Task: find which of 10 crystals that contain molybdenum has a volume per atom of 17.09 Å³, within 0.20 Å³. The volume per atom is calculated for one candidate at a time, with PBEsol in VASP. The table lists the known mean atomic mass of each candidate.

```json
[
  {"candidate": "Mg2MoSiO7 (Cm)", "mean atomic mass (u)": 25.9},
  {"candidate": "ZrAlMo4N6 (P-3m1)", "mean atomic mass (u)": 48.8},
  {"candidate": "TaW2MoP4 (Cm)", "mean atomic mass (u)": 96.1},
  {"candidate": "Li2ZrMoO4 (P-6m2)", "mean atomic mass (u)": 33.1},
  {"candidate": "Nb3CrMoN5 (P3m1)", "mean atomic mass (u)": 49.7},
  {"candidate": "Ta3Mo (Fm-3m)", "mean atomic mass (u)": 159.7},
  {"candidate": "VMoN2 (Pmm2)", "mean atomic mass (u)": 43.7},
  {"candidate": "W3Mo2Si10 (C2/m)", "mean atomic mass (u)": 68.3},
  {"candidate": "NbGa10Mo (R-3)", "mean atomic mass (u)": 73.8},
  {"candidate": "ZrNb2MoN4 (P-3m1)", "mean atomic mass (u)": 53.6}
]
```

The choice follows a trend seen in earlier results. For crystals that contain molybdenum, those with a higher mean atomic mass mostly have a larger volume per atom.

1. We start with NbGa10Mo. Result: 15.90 Å³.
2. Too low. We choose TaW2MoP4, with a higher mean atomic mass of 96.1 u. It gives 14.52 Å³.
3. For TaW2MoP4 the result moved away from the target. The mean atomic mass is a rough guide only. We continue. I need a higher value, so I go to a crystal with a higher mean atomic mass. For Ta3Mo, with 159.7 u, I get 16.97 Å³.

This is the crystal in question, and the search is done.